# Screening sulfur-doped crystals that contain phosphorus for a target substitution energy

Among 11 sulfur-doped crystals that contain phosphorus, the aim is a substitution energy of 0.28 eV within 0.02 eV. Candidates are calculated one after another with PBEsol in Quantum ESPRESSO.

Earlier calculations give the following values of distance to the site's neighbours for the candidates.

| candidate | crystal structure | defect | mean distance to neighbours (Å) |
|---|---|---|---|
| B5As2P3 | Imm2 | S-doped, cell of 30 atoms | 2.002 |
| TaNb5As3P3 | C2 | S-doped, cell of 36 atoms | 2.537 |
| Ga2InAsP2 | P3m1 | S-doped, cell of 24 atoms | 2.498 |
| Al2Ga2PN3 | P3m1 | S-doped, cell of 32 atoms | 2.304 |
| Al4As3P | Pmm2 | S-doped, −2.4% biaxial strain in the (001) plane, cell of 32 atoms | 2.419 |
| In3As2P | P3m1 | S-doped, cell of 24 atoms | 2.656 |
| GaIn5As5P | P3m1 | S-doped, cell of 36 atoms | 2.630 |
| Y2PCl3 | P4/mmm | S-doped, cell of 24 atoms | 2.769 |
| GaIn2P3 | I-4m2 | S-doped, cell of 30 atoms | 2.603 |
| GaInP2 | P-4m2 | S-doped, cell of 32 atoms | 2.537 |
| Al2AsP | R3m | S-doped, +1.5% biaxial strain in the (0001) plane, cell of 28 atoms | 2.447 |

In earlier results for sulfur-doped crystals that contain phosphorus, those with a larger distance to the site's neighbours were mostly the ones with a lower substitution energy. This is used to pick the next candidate.

First comes S-doped In3As2P, whose substitution energy comes out as -0.16 eV. With the value below the target, S-doped GaInP2 is tried next for its smaller distance to the site's neighbours of 2.537 Å. The result is 0.27 eV. Since the result falls within the tolerance of the target, this crystal is the answer and the search ends.